### Searching among point defects in crystals that contain carbon for a given substitution energy

In this exercise we look among 8 point defects in crystals that contain carbon for one with a substitution energy of 0.59 eV, within 0.06 eV. The substitution energy is calculated for one candidate at a time with r2SCAN in VASP.

For every candidate the change in volume per atom is known from earlier calculations, and the table below summarises these values.

| candidate | crystal structure | defect | change in volume (%) |
|---|---|---|---|
| GeC | P3m1 | Al-doped, cell of 30 atoms | 0.2 |
| TaNbCN | P3m1 | P-doped, cell of 36 atoms | 2.4 |
| Si3SnC4 | P-43m | B-doped, cell of 32 atoms | 1.3 |
| YC2 | I4/mmm | Ge-doped, cell of 24 atoms | 3.4 |
| CuCSN | R3m | Mn-doped, cell of 32 atoms | 1.0 |
| TaNbC2 | R-3m | B-doped, cell of 28 atoms | 0.6 |
| Si2Ge3C | P3m1 | Al-doped, cell of 24 atoms | 0.3 |
| Hf2TiCN2 | P3m1 | S-doped, cell of 24 atoms | 3.4 |

The choice of candidates is guided by earlier results for point defects in crystals that contain carbon, in which a larger change in volume per atom mostly comes with a higher substitution energy.

The first candidate is Al-doped GeC, and the calculation gives −0.01 eV. The result lies below the target. Following the rule of thumb, we pick a crystal whose change in volume per atom is larger, namely Mn-doped CuCSN (1.0 %), and obtain 0.62 eV. This crystal is therefore the one we were looking for, and the search ends here.